# Finding the right biaxial strain in the (0001) plane for a target mean nearest-neighbour distance in MgZn2CdS4 (P3m1)

At which biaxial strain in the (0001) plane does the mean nearest-neighbour distance of MgZn2CdS4 (P3m1) come to 2.3556 Å, within 0.0010 Å? I tried to answer this with PBEsol calculations in the unnamed plane-wave code. I could only run the calculations at -1.5, -0.75, 0, +0.75 and +1.5 %, so the answer has to come from those settings.

At 0 %, the result is 2.3616 Å. So far the value was too high. It is well established that stretching a crystal usually moves its atoms apart, so the next setting to try was −1.5 %, and it gave 2.3503 Å. Fitting a straight line to the last two runs points to about −0.80 %. The nearest setting, −0.75 %, gives 2.3559 Å. That result lies within the tolerance, so three runs were all it took.